# Locating a crystal of required density among crystals that contain hafnium

Which of 11 crystals that contain hafnium has a density of 13.2 g/cm³, within 0.3 g/cm³? The density is calculated with MS0 in VASP, one candidate at a time.

The mean atomic mass of each candidate is already known and listed below.

```
candidate,structure,mean atomic mass (u)
MgHfO3,R-3,50
Zr3HfO8,I-42m,48
HfNiSi4,R-3m,58
ZrHf3O8,I-42m,63
HfGeN2O,I4mm,59
HfIrAs,half-Heusler,149
HfBe2,P6/mmm,66
Hf4CN3,Cmmm,96
Hf2GaC,P6_3/mmc,110
ZrHfN2O,I4mm,63
Mg2HfTiO6,R3,37
```

Among crystals that contain hafnium, earlier results show a common trend: the higher the mean atomic mass, the higher the density, in most cases. This trend directs the search.

First, MgHfO3 is calculated, with a density of 7.3 g/cm³. A candidate with a higher mean atomic mass should bring the value up. The next one is Hf2GaC, whose mean atomic mass is 110 u, and it gives 11.4 g/cm³. The last two points, taken on a straight line, give about 136 u as the mean atomic mass for the target. The nearest remaining crystal is HfIrAs, at 149 u, and it yields 13.4 g/cm³. This matches the target of 13.2 g/cm³ within the tolerance. The crystal sought has been found.